The question was at which biaxial strain in the (001) plane the strain normal to the plane of W3Si5Ge (Imm2) reached −0.38 %, within 0.05 %. We answered it with PBE calculations in VASP. The answer had to come from runs at -1.6, -0.8, +0.8 and +1.6 %. Those were the only settings allowed.

The search began at +0.8 %, which gave −0.27 %.

We had a value that was too high. The physics was clear: a crystal that is stretched in a plane usually gets thinner across it. So +1.6 % came next. Its result was −0.53 %.

The search ended without a match. +0.8 % and +1.6 % sat next to each other, and the target of −0.38 % lay between their results. Both missed the tolerance. +0.8 % was closer and gave −0.27 %. Straight-line interpolation placed the target near +1.14 %.